### Minimum direct gap of HfO2 (Pnma) as a function of biaxial strain in the (100) plane

The aim is to find the biaxial strain in the (100) plane at which HfO2 (Pnma) has a minimum direct gap of 3.844 eV, within 0.010 eV. Method: r2SCAN in VASP 6.6.1. The available settings are -2.25, -1.5, -0.75 and 0 %, and no others can be run.

First run: 0 %, result 3.944 eV. Starting at the extreme setting left a value that is too high. Every remaining setting lies on one side. The next run uses -0.75 % and gives 3.843 eV. Close enough to the target. Search finished after two runs. By interpolation, 3.844 eV itself corresponds to about -0.743 %.